Determination of the pressure at which ZrN (rock salt) attains a given Fermi velocity

At what pressure does the Fermi velocity of ZrN (rock salt) come to 10.545 ×10⁵ m/s? A result within 0.010 ×10⁵ m/s is accepted, and each run is made with PBE in FLEUR. The geometries were taken from an earlier relaxation carried out with PBEsol. It is assumed that runs are possible at 0, 2, 4, 6 and 8 GPa and at no other settings.

First, the calculation is carried out at 0 GPa. The result is 10.291 ×10⁵ m/s.

A result that is too low was obtained at the extreme setting used first. Hence only the settings on the remaining side need be considered. With 2 GPa, the value 10.356 ×10⁵ m/s is found.

The linear estimate from the last two runs is about 7.8 GPa. Since 8 GPa is the nearest available setting, it is chosen, and it gives 10.538 ×10⁵ m/s.

Since this lies within the tolerance, no further run is needed.